## Adjusting the number of layers to reach a set band gap in HfSe2 (CdI2 type)

Using PBE+D3(BJ) in VASP, we determined the number of layers required for the band gap of HfSe2 (CdI2 type) to equal 0.334 eV within 0.009 eV. Runs are available at 1, 2, 3 and 5 layers and at no other settings.

We began at 3 layers, which yielded 0.376 eV. As this exceeds the target and the direction of change was not yet known, we performed a further calculation at 1 layer, which yielded 0.519 eV. The step took the value away from the target. A run on the other side, at 5 layers, returned 0.338 eV. The result is within the tolerance, and no further runs were needed. In total the search took three runs.